The aim here is a mean nearest-neighbour distance of 1.9651 Å for Ni4B3 (Pnma), to within 0.0010 Å, by adjusting the biaxial strain in the (001) plane. Each trial is a calculation with r2SCAN in VASP. The calculations can only be carried out at a fixed set of settings, namely -3, -2, -1 and 0 %.

The search opens at -2 %, with a result of 1.9718 Å. The value so far is too high. Since stretching a crystal usually moves its atoms apart, the next setting to try is -3 %, on the side this points to. It gives 1.9650 Å. With this, the target of 1.9651 Å is met within the tolerance, and no further runs are needed.